The task is to set the strain along [001] under uniaxial stress so that the density of Ba3SnO (Pm-3m) is 5.540 g/cm³, give or take 0.008 g/cm³. We use MACE-MPA-0 calculations in MACE 0.3.16. Only the following settings are possible for the runs: -3, -1.5, 0, +1.5 and +3 %.

The first result, at 0 %, is 5.476 g/cm³. The result was too low, so the setting had to change. From physics, stretching a crystal usually lowers its density. This points to −1.5 %, which gave 5.517 g/cm³. A linear estimate from the last two runs gives about −2.3 %. The closest setting we have is −3 %. The run there gives 5.557 g/cm³. Between −3 % and −1.5 % there is no other setting. The target of 5.540 g/cm³ lies between their results, but neither is within the tolerance. The closest is −3 %, with 5.557 g/cm³. A linear estimate gives about −2.4 %.